### Selection among crystals of space group Amm2 by density

Among 11 crystals of space group Amm2, one with a density of 8.777 g/cm³ is sought. The tolerance is 0.300 g/cm³. Calculations run one by one with VASP and r2SCAN.

Already known for all candidates is the mean atomic mass. It appears in the table.

```
candidate   mean atomic mass (u)
ZrNbFe2                     74.0
ZrSiSn2O6                   45.3
Ta3WMo2                    153.1
CsSeN                       75.3
NbSi3Ge2C2                  43.3
Ta3P2C                     102.8
Zr3SiO8                     35.8
Hf3Nb5C5N3                  68.9
HfGeO4                      52.5
Ag2PtI3Br                  124.5
ZnCdW4O10                   67.1
```

Among crystals of space group Amm2, a higher mean atomic mass mostly goes with a higher density. This rule comes from earlier results. It is used to pick the next candidate.

The first candidate is Hf3Nb5C5N3. Its density comes out as 10.007 g/cm³. The target is lower. Hence ZrSiSn2O6 is tried, whose mean atomic mass is lower at 45.3 u. Its value is 5.628 g/cm³. The linear estimate from the last two results is a mean atomic mass of roughly 62.3 u. ZnCdW4O10, with 67.1 u, is the closest of those left, and its result is 8.025 g/cm³. No match was found. For the wanted crystal, the mean atomic mass should lie between 67.1 u and 68.9 u. This follows from the results so far and from the rule that guided the search. No candidate left untried falls between these values. The result nearest to this range was that of ZnCdW4O10, at 8.025 g/cm³.